Among 12 point defects in crystals that contain aluminium, a crystal with a substitution energy of 5.27 eV is sought, within a tolerance of 0.20 eV. Each candidate is calculated in turn, with PBE in the unnamed plane-wave code. From previous calculations, the following values of the change in volume per atom are known for the candidates.

```
candidate  crystal structure                      defect  change in volume (%)
ScAlGa4N6                 Cm   C-doped, cell of 36 atoms                  0.74
Al5As3P2                 R3m  Sn-doped, cell of 30 atoms                  1.90
Ti2AlPt2P                R3m  Co-doped, cell of 24 atoms                 -2.22
TiAlO3                   R-3  Pb-doped, cell of 40 atoms                  3.48
InAlN2                 I-42d  Pb-doped, cell of 32 atoms                  1.55
ScAl2InO6                 R3   Y-doped, cell of 40 atoms                  0.62
Mg6AlSn                P-6m2  Ag-doped, cell of 24 atoms                 -1.20
TiTaAl2                 P2/m  Cd-doped, cell of 36 atoms                  0.75
AlGaIn2O6              P-6m2  Zn-doped, cell of 30 atoms                 -1.36
YSc3Al2N6                 C2  Mg-doped, cell of 36 atoms                  0.23
Mn2AlB2                 Cmmm  Fe-doped, cell of 25 atoms                  0.36
Al3NiCu2                P2/m  Fe-doped, cell of 24 atoms                 -0.20
```

Earlier results for point defects in crystals that contain aluminium show that those with a larger change in volume per atom mostly have a higher substitution energy. This trend guides the choice of candidates here. First, Ag-doped Mg6AlSn was calculated, giving -0.17 eV. The value lies below the target. The next calculation was for Pb-doped TiAlO3, which has a larger change in volume per atom (3.48 %), and the result was 5.38 eV. This identifies the crystal in question, and no further candidates were examined.